We search 8 films that contain bromine for an electron affinity of 1.97 eV, within 0.10 eV. Candidates are calculated one by one with SCAN in VASP 6.6.1. Before these calculations, each structure was relaxed with PBE.

We already know the band gaps from earlier calculations. They are:

| candidate | crystal structure | film | band gap (eV) |
|---|---|---|---|
| Mg2PBr(11-20) | R3m | 16.9 Å | 1.23 |
| ZnCdBrN(11-20) | R3m | 3.5 Å | 0.52 |
| CsKBr2(11-20) | R-3m | 9.9 Å | 4.44 |
| KBrO3(11-20) | R3m | 12.1 Å | 4.56 |
| BaBrCl(100) | P4/nmm | 4.9 Å | 5.83 |
| RbKIBr(110) | P4/mmm | 14.1 Å | 4.60 |
| CsLiBr2(100) | P4/nmm | 15.7 Å | 4.91 |
| NaBr(110) | rock salt | 10.6 Å | 4.29 |

A guide for films that contain bromine: when the band gap is larger, the electron affinity is mostly smaller. Earlier results show this. The first calculation, for CsLiBr2(100), gives an electron affinity of 1.35 eV. The result falls short of the target, so a smaller band gap is needed. NaBr(110) has 4.29 eV and gives 1.95 eV. The target was 1.97 eV, and this crystal meets it. We stop after two runs.